Data on Na2Li4HgPb (P4/mmm): biaxial strain in the (001) plane and the resulting density

At which biaxial strain in the (001) plane does the density of Na2Li4HgPb (P4/mmm) come to 4.758 g/cm³, within 0.010 g/cm³? Calculations with PBEsol in GPAW are used to answer this. Calculations are available only at the following settings: -0.8, 0, +0.8 and +1.6 %.

A first calculation at +1.6 % gives 4.735 g/cm³.

The next run uses +0.8 % and gives 4.789 g/cm³. This choice follows from the value so far being too low, since stretching a crystal usually lowers its density.

No setting meets the tolerance. The neighbouring settings +0.8 % and +1.6 % give results on either side of the target of 4.758 g/cm³, but neither is close enough. The nearer is +1.6 %, at 4.735 g/cm³, and linear interpolation between the two places the target at about +1.26 %.